For YSc2N3 (C2/m), the task is to find the biaxial strain in the (001) plane at which the density equals 4.816 g/cm³ to within 0.006 g/cm³. The runs below are PBE calculations done in the unnamed code. Calculations are available at 0, +0.5, +1 and +1.5 % and at no other settings.

The search begins with a run at 0 %, which gives 4.856 g/cm³. At this point the value is too high. It is known that stretching a crystal usually lowers its density, so the search moves to +1 %. The result there is 4.781 g/cm³.

Following a straight line through the last two points, the target should lie near +0.53 %. So the next run is at +0.5 %, the closest setting, and gives 4.818 g/cm³. This meets the tolerance, and the search finishes.